Searching crystals of three elements for a given elastic constant C44

Problem: which of the 12 crystals of three elements has an elastic constant C44 of 160 GPa, to within 5 GPa? The elastic constant C44 is calculated with r2SCAN in the unnamed code, one candidate at a time. The candidates and their mean nearest-neighbour distances, as found in earlier calculations, are given in the table.

```
candidate	structure	mean nearest-neighbour distance (Å)
TiGa2Ag	P-6m2	2.768
YTiGa	P4/nmm	2.845
Y2Sc2Si3	P-6m2	2.649
Ti3SiC2	P6_3/mmc	2.206
Ti3Co4Rh	R-3m	2.392
ZrTiC2	P-3m1	2.258
Zr2HfN3	P-3m1	2.266
MnNi2Sb	Heusler	2.611
WMoC	I4_1md	2.075
AlCu2Pt	I-4m2	2.628
ThInTe	P4/nmm	3.166
AlNi2Mo	Heusler	2.538
```

Earlier results suggest that, for crystals of three elements, a larger mean nearest-neighbour distance usually comes with a lower elastic constant C44, so we choose accordingly. The first candidate is Y2Sc2Si3. Its elastic constant C44 comes out at 30 GPa. Too low, so WMoC is tried next, with its smaller mean nearest-neighbour distance of 2.075 Å. Result: 162 GPa. That matches the target within the tolerance, and the search is complete after two runs.